# Setting the biaxial strain in the (0001) plane to obtain a target band gap for Al2O3 (R-3c)

Using VASP and rSCAN, we look for the biaxial strain in the (0001) plane at which the calculated band gap of Al2O3 (R-3c) equals 7.39 eV, allowing a deviation of 0.02 eV. Keep in mind that runs are available only at -2.25, -1.5, -0.75 and 0 %, so the answer has to be one of these values.

Our first run is at 0 %, and it comes out at 7.21 eV. Run one took an extreme setting and fell short. Settings on one side are all that is left. Trying -0.75 % gives 7.39 eV. This meets the target of 7.39 eV within the tolerance, and the search is complete.